Mean nearest-neighbour distance of Al2GaInSe6 (Pm) as a function of share of Se replaced by S

This search seeks the share of Se replaced by S at which the mean nearest-neighbour distance of Al2GaInSe6 (Pm) equals 2.333 Å within 0.007 Å, computed with PBEsol in VASP 6.6.1. The accessible settings are restricted to 0, 16.7, 66.7, 83.3 and 100 %.

The run at 16.7 % returns 2.384 Å. A second point is needed, as the value is too high and its trend unknown. At 83.3 %, it is 2.296 Å.

From a straight line through the last two points, the target lies near 55 %. The run at 66.7 %, closest to it, yields 2.335 Å. This meets the target of 2.333 Å within tolerance, ending the search after three runs.